## A worked example: biaxial strain in its plane and the electron affinity of ZrBrN (single layer)

Here we search for one setting. What biaxial strain in its plane brings the electron affinity of ZrBrN (single layer) to 4.56 eV? We accept any result within 0.01 eV. The runs use GPAW with PBEsol. Our choice is limited to -2, -1, 0, +1 and +2 %. Any other setting is outside what we can compute.

We start at 0 %. The result is 4.63 eV. The result lies above the target. One run gives no direction, so we test -2 %. That gives 4.49 eV.

A linear estimate from the last two runs puts the target near -1.0 %. We take the closest setting we have, -1 %. The result is 4.57 eV. That is within the tolerance, so the search ends.